### Search among crystals of space group P2 for a target formation energy

The aim was to find which of 10 crystals of space group P2 had a formation energy of -2.2617 eV/atom, within 0.1000 eV/atom. The formation energy was calculated for one candidate at a time with MACE-MPA-0 in MACE 0.3.16.

Each candidate's volume per atom, as obtained in earlier calculations, is given in the following table.

\begin{tabular}{lr}
\hline
candidate & volume per atom (Å³) \\
\hline
GeSnO4 & 16.436 \\
HfSiGeSe6 & 38.822 \\
ZrTiMoSi6 & 14.655 \\
Zr3HfO8 & 12.855 \\
Li2ZnSiGeO6 & 13.723 \\
ZrHfTiGeO8 & 12.906 \\
ZrHfSn2O8 & 12.487 \\
MgTiTa2O8 & 11.377 \\
AlGa2InP2N2 & 16.582 \\
TaNbIn2O8 & 12.588 \\
\hline
\end{tabular}

The choice of candidates followed a trend seen in earlier results for crystals of space group P2: where the volume per atom was larger, the formation energy was mostly higher as well.

The search began with MgTiTa2O8, which gave -3.0664 eV/atom.

Below target, so the search moved to a larger volume per atom: AlGa2InP2N2 (16.582 Å³) gave -0.3127 eV/atom.

The last two results, joined by a straight line, pointed to a volume per atom of about 12.898 Å³. Among the remaining crystals, ZrHfTiGeO8 was closest at 12.906 Å³, giving -3.0103 eV/atom.

A straight line through the last two results put the target at a volume per atom of about 13.926 Å³. Of the remaining candidates, Li2ZnSiGeO6 came nearest (13.723 Å³) and gave -2.1989 eV/atom.

It matched -2.2617 eV/atom within the tolerance, which identified it as the crystal looked for. The search took four runs.